# Finding a wanted effective hole mass among crystals that contain silicon

We search 12 crystals that contain silicon for an effective hole mass of 3.07 mₑ within 0.10 mₑ, computing one candidate at a time with PBE in GPAW.

We start from known values. The next table gives the band gap of each candidate from earlier work.

| candidate | structure | band gap (eV) |
|---|---|---|
| Si11Ge | Pmm2 | 0.575 |
| SiSbAsO7 | P6_3 | 2.152 |
| HfSi4GeN8 | F-43m | 2.741 |
| Si9Ge5 | Cm | 0.542 |
| TiSiO4 | P-42_1m | 1.619 |
| SiSn2CO8 | C2 | 2.449 |
| Si7Ge | P-4m2 | 0.550 |
| Si2Ge3C5 | Cm | 0.312 |
| SiSnSe4 | P2 | 0.961 |
| SiGeSn2O8 | P-1 | 1.336 |
| SiP2O7 | P6_3/m | 5.715 |
| Si3PbC4 | P3m1 | 0.527 |

Past results for crystals that contain silicon guide the search. In these crystals a larger band gap mostly means a larger effective hole mass.

SiSn2CO8 comes first, with an effective hole mass of 6.02 mₑ. Too high, so you choose Si2Ge3C5, whose band gap is smaller at 0.312 eV. The calculation gives 0.37 mₑ. The last two points suggest, on a straight line, a band gap of roughly 1.333 eV. Among the remaining crystals SiGeSn2O8 is closest, at 1.336 eV. Its result is 1.51 mₑ. Since the value falls short of the target, SiSbAsO7 comes next, with a larger band gap of 2.152 eV. It gives 3.05 mₑ. The value is close enough to 3.07 mₑ, so this crystal is the answer.